### Finding the biaxial strain in the (001) plane that gives MgF2 (rutile) a chosen volume per atom

The goal is the biaxial strain in the (001) plane at which MgF2 (rutile) has a volume per atom of 11.1 Å³, to within 0.1 Å³. Each run uses MACE-MPA-0 in MACE. Runs are possible only at -2, -1, 0, +1 and +2 %.

The first setting tried is 0 %. It yields 11.4 Å³. Current value: too high. Because stretching a crystal usually gives it more volume, we move to -1 %. Result: 11.3 Å³.

A straight line through the last two results points to -3.0 %. The nearest setting we can use is -2 %. It gives 11.1 Å³. This meets the target, 11.1 Å³, within the tolerance. The search took three runs.